At what biaxial strain in the (001) plane does AlGa2As3 (Imm2) reach a band gap of 1.57 eV, within 0.02 eV? I addressed this with a series of HSE06@PBE calculations in GPAW. For the geometries, I used structures relaxed beforehand with a different method, r2SCAN. Calculations can be carried out only at the following settings: -1.5, -0.75, 0, +0.75 and +1.5 %.

I began at -0.75 % and obtained 1.74 eV. With the result above the target and no direction yet known, I tried 0 % next, which gave 1.70 eV.

The last step moved in the right direction but not far enough, so I went on to +1.5 %, which gave 1.45 eV. A straight line through the last two runs reaches the target at about +0.78 %. The nearest available setting is +0.75 %, which gave 1.57 eV. This is close enough to 1.57 eV to fall within the tolerance, so no further runs were needed.